For SnF4 (C2/c), the pressure giving a maximum zone-centre phonon frequency without LO shift of 514.59 cm⁻¹ within 0.80 cm⁻¹ is located with PET-OMat-S+D3(BJ) calculations in UPET 0.3.1. Runs exist for 0, 1, 2, 3 and 4 GPa and for no other setting.

At 4 GPa, the first run yields 520.97 cm⁻¹.

The first run, at the limit of the available settings, gave too high a value. Only the settings on one side are left, and 2 GPa is tried next: 512.74 cm⁻¹.

The results at 2 GPa and 4 GPa bracket the target. A run at 3 GPa, between the two, gives 516.64 cm⁻¹.

Neither 2 GPa nor 3 GPa, which are neighbours among the available settings, gives a result within tolerance, although the target 514.59 cm⁻¹ lies between their results. Of the two, 2 GPa is closer, with 512.74 cm⁻¹. A linear estimate places the target at about 2.5 GPa.

All runs described above are listed below in the order in which they were performed.

| pressure (GPa) | max. phonon at Γ, no LO shift (cm⁻¹) |
|---|---|
| 4 | 520.97 |
| 2 | 512.74 |
| 3 | 516.64 |